## Substitution energy across copper-doped crystals: looking for a match

I am searching 13 copper-doped crystals for a substitution energy of 2.8 eV, within 0.3 eV, calculating one candidate at a time with PBEsol in the unnamed plane-wave code. Here is the distance to the site's neighbours of each candidate, as known from earlier work:

\begin{tabular}{lrrr}
\hline
candidate & crystal structure & defect & mean distance to neighbours (Å) \\
\hline
Ge3N4 & P6\_3/m & Cu-doped, cell of 42 atoms & 1.8800 \\
Pd2Si & P-62m & Cu-doped, cell of 27 atoms & 2.4310 \\
MgHgS2 & Cm & Cu-doped, cell of 32 atoms & 2.2782 \\
ZnAg2SiS4 & Pc & Cu-doped, cell of 32 atoms & 2.2648 \\
TiAg & P4/nmm & Cu-doped, cell of 32 atoms & 2.8383 \\
ZrAg5 & P4/mmm & Cu-doped, cell of 24 atoms & 2.8832 \\
AlRu & CsCl type & Cu-doped, cell of 32 atoms & 2.5516 \\
Ta2O5 & C2/c & Cu-doped, cell of 42 atoms & 1.9311 \\
PdPtSi2 & Pmc2\_1 & Cu-doped, cell of 32 atoms & 2.6157 \\
CeMgPd & P-62m & Cu-doped, cell of 27 atoms & 2.9774 \\
CoNiPt2Si4 & Pm & Cu-doped, cell of 32 atoms & 2.5442 \\
LaAlO3 & R-3c & Cu-doped, cell of 70 atoms & 1.9564 \\
Al3Ni2 & P-3m1 & Cu-doped, cell of 45 atoms & 2.5595 \\
\hline
\end{tabular}

For copper-doped crystals, earlier results suggest that when the distance to the site's neighbours is larger, the substitution energy is mostly lower. That guides my next pick.

Starting with Cu-doped ZrAg5, I get a substitution energy of 0.2 eV. Below target. Next candidate: Cu-doped PdPtSi2, distance to the site's neighbours 2.6157 Å, which is smaller. It gives 1.5 eV. The last two results point, along a straight line, to a distance to the site's neighbours near 2.3482 Å. I ran Cu-doped MgHgS2, whose distance to the site's neighbours is 2.2782 Å, and got 3.0 eV. Cu-doped MgHgS2 meets the target with 3.0 eV, after three runs.